Among 14 crystals that contain tellurium, we look for one whose mean nearest-neighbour distance comes to 2.7452 Å, with a tolerance of 0.0200 Å. We compute the mean nearest-neighbour distance candidate by candidate, using optB88-vdW in CP2K.

Before the search, we collect the known mean atomic mass of every candidate in a table.

| candidate | structure | mean atomic mass (u) |
|---|---|---|
| TaMoTe2Se2 | P-6m2 | 115.0 |
| NbW3Te8 | Pmm2 | 138.8 |
| WSnTe3Se | C2/m | 127.4 |
| SnPbTe2 | P4/mmm | 145.3 |
| La4P3Te | Pm-3m | 97.0 |
| Ga2TeSe2 | R3m | 85.0 |
| W4Te3Se2S3 | Pm | 114.4 |
| Hg5Te2SeS2 | I4mm | 140.1 |
| NbMoTeSe3 | P3m1 | 92.2 |
| Nb4Te3 | R-3m | 107.8 |
| Pb4Te2SeS | P2/m | 149.4 |
| LiAlTe2 | I-42d | 72.3 |
| Hf4TeSe7 | Cm | 116.2 |
| Cd6TeSeS4 | Cm | 84.1 |

To choose the next candidate, I rely on earlier results for crystals that contain tellurium: those with a higher mean atomic mass mostly have a larger mean nearest-neighbour distance.

The search opens with TaMoTe2Se2, which gives 2.6944 Å.

The value falls short of the target. We therefore try Hf4TeSe7, which has a higher mean atomic mass of 116.2 u, and obtain 2.7004 Å.

With the result below the target, we turn to a higher mean atomic mass. The candidate WSnTe3Se has a mean atomic mass of 127.4 u and gives 2.7370 Å.

That is close enough to 2.7452 Å, and the search ends with this crystal.